# Finding a wanted formation energy within crystals that contain titanium

The target was a formation energy of -2.4174 eV/atom, within 0.1000 eV/atom, among 12 crystals that contain titanium. Calculations used PBE in CP2K 2026.2, one candidate at a time.

The table below gives the known mean atomic mass of every candidate.

<table>
<tr><th>candidate</th><th>mean atomic mass (u)</th></tr>
<tr><td>HfTiGaCuO6 (R3)</td><td>45.56</td></tr>
<tr><td>HfTiC2 (Pmmn)</td><td>62.59</td></tr>
<tr><td>TiAl2Ru2W (Imm2)</td><td>81.30</td></tr>
<tr><td>TiIrO4 (Cmmm)</td><td>50.68</td></tr>
<tr><td>TiWN2 (P-6m2)</td><td>64.93</td></tr>
<tr><td>Ti3SiO8 (R-3)</td><td>24.97</td></tr>
<tr><td>Sr7CaTi8O24 (Pm-3m)</td><td>35.51</td></tr>
<tr><td>Ti3Nb2Al11 (P4mm)</td><td>39.14</td></tr>
<tr><td>ZrTiNiSi3 (Amm2)</td><td>47.01</td></tr>
<tr><td>Hf2Ti2NbC5 (Imm2)</td><td>60.57</td></tr>
<tr><td>Ba2SrCaTi4O12 (I4/mmm)</td><td>39.29</td></tr>
<tr><td>Sr2TiBiO6 (P4/mmm)</td><td>52.81</td></tr>
</table>

For crystals that contain titanium, earlier results indicated that the formation energy was mostly higher when the mean atomic mass was higher. Candidates were picked on that basis.

First, HfTiC2 was calculated. Its formation energy came out as -0.9548 eV/atom.

Too high. A lower mean atomic mass was sought, and Ba2SrCaTi4O12, at 39.29 u, gave -3.0983 eV/atom.

From the last two points, a straight line gave about 46.69 u for the mean atomic mass at the target. ZrTiNiSi3, with 47.01 u, was nearest among those left and gave -0.5346 eV/atom.

Above target, so the search moved to a lower mean atomic mass: HfTiGaCuO6 (45.56 u) gave -2.3634 eV/atom.

This was the crystal sought, and the search for -2.4174 eV/atom ended after four runs.